In this section I look for the biaxial strain in the (001) plane that brings the strain normal to the plane of TaNb5N6 (C2/m) to -0.697 %, within 0.100 %, with calculations done in VASP at the PBEsol level. Only the settings -2, -1, +1 and +2 % were available for the runs.

A first run was made at +2 % and gave -1.533 %. It is known that a crystal that is stretched in a plane usually gets thinner across it. As the current value was too low, this pointed towards +1 %, and that run returned -0.743 %. This meets the target: at +1 % the result is -0.743 %, after two runs in total.